# Finding a match for a given change in volume per atom in point defects in crystals that contain molybdenum

There are 11 point defects in crystals that contain molybdenum. We need one with a change in volume per atom of 3.39 % within 0.20 %. Each candidate is run separately with PBE+D3(BJ) in VASP 6.6.1. The candidates and their distance to the site's neighbours, as found in earlier calculations, are as follows.

```
candidate  crystal structure                                                              defect  mean distance to neighbours (Å)
WMo3S8                  Pmm2                                           N-doped, cell of 24 atoms                             2.00
Mo4Se3S5                  Cm                                                            12.5% Sc                             2.53
TiMoTe2S2              P-6m2                                                              25% Nb                             2.76
TiNbMo2S8               P3m1                                          Sb-doped, cell of 36 atoms                             2.61
TiMoS4                 P-6m2                                          Hf-doped, cell of 24 atoms                             2.49
VMoS4                  P-6m2                                           P-doped, cell of 24 atoms                             2.42
MoSnS4                 P-6m2  Hf-doped, −2% biaxial strain in the (0001) plane, cell of 24 atoms                             2.51
TiMoSe4                P-6m2                                           I-doped, cell of 24 atoms                             2.73
W2Mo2TeS7               P3m1                                          Nb-doped, cell of 36 atoms                             2.45
MoTeS                     Cm                                          Sc-doped, cell of 27 atoms                             2.76
W2Mo2Se7S               P3m1                                          Bi-doped, cell of 36 atoms                             2.80
```

Earlier results on point defects in crystals that contain molybdenum are used here. In that group, the change in volume per atom is mostly larger where the distance to the site's neighbours is larger.

Hf-doped MoSnS4 is calculated first and gives 0.63 %.

Too low, so we look for a larger distance to the site's neighbours. Bi-doped W2Mo2Se7S has 2.80 Å. It gives 3.40 %.

That matches the target of 3.39 %. This is the crystal sought.